# Selecting crystals of three elements by their effective hole mass: a worked example

The question is which of 12 crystals of three elements reaches an effective hole mass of 1.56 mₑ, to within 0.10 mₑ. Each candidate is calculated separately with vdW-DF2, using SIESTA. The crystal structures were relaxed beforehand with a different method, PBEsol.

From earlier calculations, the band gap of every candidate is already known:

| candidate | structure | band gap (eV) |
|---|---|---|
| Si6Ge7Sn | R3 | 0.8 |
| LuScO3 | R-3c | 3.1 |
| BeCuN | P2_1/c | 0.8 |
| HfGeO4 | Pmn2_1 | 3.6 |
| TiSiO4 | I4_1md | 1.6 |
| Hf3Si3N8 | P-6 | 2.5 |
| AlBiO3 | R3c | 3.0 |
| LuYO3 | R-3c | 3.3 |
| TiSi3C4 | P3m1 | 1.2 |
| CaLa2S4 | I-42d | 2.1 |
| ScGaN2 | P3m1 | 1.0 |
| AlGaO3 | C2/m | 3.5 |

For crystals of three elements, earlier results give a useful rule: when the band gap is larger, the effective hole mass is mostly larger too. The choice below follows this rule.

Starting with AlGaO3, we obtain 4.18 mₑ. This is too high, so the next candidate should have a smaller band gap. We take TiSi3C4, whose band gap is 1.2 eV. It gives 0.76 mₑ. From the last two results, a straight line points to a band gap near 1.7 eV. TiSiO4 is nearest among those left, with 1.6 eV, and gives 1.61 mₑ. The result lies within the tolerance around the target, which makes this crystal the answer to the search.